Using SCAN in VASP, the effective electron mass is calculated candidate by candidate until one of the 15 crystals that contain tellurium comes within 0.04 mₑ of 1.16 mₑ.

Each candidate's band gap comes from earlier calculations and is shown in the following table.

| candidate | band gap (eV) |
|---|---|
| K2TeO3 (P-3) | 3.81 |
| LaTeCl (P4/nmm) | 0.99 |
| NaCdCuTe2 (P-4m2) | 0.56 |
| Na2TeO3 (P-3) | 3.55 |
| GaInHgTe4 (I-4) | 0.67 |
| Mg2BeCd2HgTe6 (Pm) | 1.36 |
| Mg4Te3Se (P3m1) | 2.58 |
| Ca4Te3S (Pm-3m) | 2.09 |
| TaAu3Te2S2 (Cmm2) | 0.81 |
| Al2CuAgTe4 (I-42m) | 0.90 |
| CsAu3Te2 (P-3m1) | 2.22 |
| ZnPbTe2 (P-4m2) | 0.30 |
| NaMgCuTe2 (P-4m2) | 1.43 |
| BaNa2SiTe4 (I-42m) | 1.39 |
| KNa3Te2 (P-4m2) | 2.54 |

Earlier results for crystals that contain tellurium show that those with a larger band gap mostly have a larger effective electron mass. This guides the choice of candidates.

1. The search begins with GaInHgTe4, which gives 0.08 mₑ.
2. The result falls short of the target. Moving to a larger band gap, the next candidate is K2TeO3 (3.81 eV), which gives 1.14 mₑ.

This is the crystal that was looked for, so the search ends here.